Target density of states near the Fermi level among crystals with the Heusler structure that contain indium

Goal: a density of states near the Fermi level of 0.267 states/eV per atom ± 0.010 states/eV per atom among 16 crystals with the Heusler structure that contain indium. Candidates are calculated one by one (PBEsol, Quantum ESPRESSO). The table lists the mean nearest-neighbour distance of every candidate, as known from earlier calculations.

| candidate | mean nearest-neighbour distance (Å) |
|---|---|
| ZrInCu2 | 2.744 |
| ScInPd2 | 2.804 |
| Li2LaIn | 3.045 |
| InNi2Sn | 2.696 |
| LaInAg2 | 3.077 |
| HfInCu2 | 2.730 |
| LiIn2Pd | 2.817 |
| TiInCu2 | 2.664 |
| YInPd2 | 2.896 |
| MgInAg2 | 2.873 |
| ScInNi2 | 2.676 |
| InNi2Sb | 2.728 |
| TiInNi2 | 2.611 |
| YInAu2 | 2.978 |
| InNi2Ag | 2.628 |
| YInAg2 | 2.978 |

The choice is guided by earlier results for crystals with the Heusler structure that contain indium: a larger mean nearest-neighbour distance mostly means a lower density of states near the Fermi level. YInPd2 comes first and yields 0.498 states/eV per atom. Above the target, so a larger mean nearest-neighbour distance is needed: Li2LaIn, at 3.045 Å, gives 0.274 states/eV per atom. The result meets 0.267 states/eV per atom within the tolerance, and this crystal is the one looked for.